**Adjusting the strain along [100] under uniaxial stress to obtain a target Fermi velocity for NiWMo2 (Cmm2)**

The aim was to find the strain along [100] under uniaxial stress at which the Fermi velocity of NiWMo2 (Cmm2) reached 4.682 ×10⁵ m/s within 0.006 ×10⁵ m/s. This was determined from PBEsol calculations in VASP 6.6.1. The grid of settings comprised -1.6, -0.8, 0, +0.8 and +1.6 % only.

The search began at +1.6 %, where the value was 4.598 ×10⁵ m/s. A value that was too low came from the first run, which used an extreme setting. The remaining settings all lay on one side, so +0.8 % was taken next, with a result of 4.627 ×10⁵ m/s. The straight line through the previous two runs crossed the target at about -0.72 %. At -0.8 %, the setting nearest to this, the value was 4.693 ×10⁵ m/s. The target lay between the results at -0.8 % and +0.8 %, so the next run was made at 0 %, between them. It gave 4.662 ×10⁵ m/s. No available setting reproduced the target of 4.682 ×10⁵ m/s within the tolerance. It lay between the results for the neighbouring settings -0.8 % and 0 %. The better of these was -0.8 %, with 4.693 ×10⁵ m/s, and a straight line through both results crossed the target at approximately -0.52 %.